Calculations with PBE in GPAW are used to find the share of F replaced by H at which the volume per atom of MgF2 (rutile) equals 10.545 Å³ to within 0.050 Å³. Only the settings 0, 37.5, 62.5, 75 and 100 % were available for the runs.

At 62.5 %, the first run yields 10.710 Å³.

The value is too high. Which way to move is not yet known from one run, so 75 % is tried next and gives 10.568 Å³. The tolerance is satisfied at this point, which concludes the search.